Exercise: at which biaxial strain in the (0001) plane does the band gap of Li2NbBiO6 (R3) reach 2.73 eV, within 0.01 eV? We answer this with HSE06@PBE calculations in GPAW. These calculations start from structures relaxed with PBE. Consider only 0, +1.2, +2.4 and +3.6 %, since runs at any other setting are not possible here.

The first run, at 0 %, gives 2.79 eV. The first value is too high, and it was obtained at an end of the range. Only one direction is left. Setting +2.4 % gives 2.64 eV.

A straight line through the last two runs reaches the target at about +1.0 %. The nearest available setting is +1.2 %, which gives 2.73 eV. This lies within the tolerance, and the search ends.